Among 11 crystals of space group P3m1, we search for one whose band gap is 3.6 eV within 0.1 eV. The candidates are calculated one by one with HSE03, using VASP. We took the structures as relaxed with PBEsol and did not relax them again. The table below lists the mean atomic mass of each candidate, which is already known.

```
candidate,mean atomic mass (u)
Ga2AsP,61.3
GaInSb2,107.0
GaInAs2,83.6
ZnHgS2,82.5
GaInN2,53.1
Ga2BSb3,85.9
LaAlO3,42.8
AlGaBAs3,55.4
AlGaSbN,58.1
AlInSbN,69.4
GaInP2,61.6
```

In crystals of space group P3m1, as earlier results show, the band gap mostly decreases as the mean atomic mass becomes higher. This served as our guide in the search.

The first candidate is AlGaSbN, and its band gap comes out as 0.0 eV. Since the value is too low, the next choice is LaAlO3, with a lower mean atomic mass of 42.8 u. Its result is 3.6 eV. Since this crystal meets the target, we stop here.